**Memo: share of As replaced by Sb needed to reach a target formation energy for Be2SiSnAs4 (I-4)**

To find the share of As replaced by Sb that brings the formation energy of Be2SiSnAs4 (I-4) to -0.033 eV/atom (within 0.010 eV/atom), a series of r2SCAN calculations was run in VASP. Only the following settings can be checked: 0, 25, 50, 75 and 100 %.

The first run, at 50 %, gives -0.105 eV/atom.

Since the value is too low and the direction is not yet known, a second run was made at 0 %. It gives -0.264 eV/atom.

On a linear estimate the target lies at about 73 %. Running at the nearest available setting, 75 %, yields -0.037 eV/atom.

That is within tolerance of the target, so the search stops here.